Our target is a density of 8.36 g/cm³, with a tolerance of 0.20 g/cm³. The candidates are 12 crystals that contain selenium. We compute their densities one by one with WC in Quantum ESPRESSO.

The mean atomic mass of each candidate is already known. It is listed below.

| candidate | mean atomic mass (u) |
|---|---|
| Sr4SeO3 (Pm-3m) | 59.7 |
| Cd2TeSe (R3m) | 107.8 |
| PbSe (rock salt) | 143.1 |
| SiSe2 (Pa-3) | 62.0 |
| ZnCdSeS (P3m1) | 72.2 |
| Rb2Se (antifluorite) | 83.3 |
| PbSe (NiAs type) | 143.1 |
| CdHgSeS (P3m1) | 106.0 |
| MgCdSeS (P3m1) | 61.9 |
| Cd4Te2SeS (P3m1) | 102.0 |
| SrHfSb2Se2 (P4mm) | 111.3 |
| Cd6TeSe3S2 (P3m1) | 91.9 |

Earlier results give us a guide for crystals that contain selenium. The mean atomic mass and the density mostly rise together in them. So a higher mean atomic mass points to a higher density.

A first calculation for SiSe2 yields a density of 5.35 g/cm³.

The last result lies below the target. We pick SrHfSb2Se2, since its mean atomic mass of 111.3 u is higher. Its result is 7.39 g/cm³.

The result falls short of the target. The next candidate should have a higher mean atomic mass. We take PbSe (rock salt), whose mean atomic mass is 143.1 u, and obtain 8.37 g/cm³.

The tolerance is met. We have found the crystal after three runs.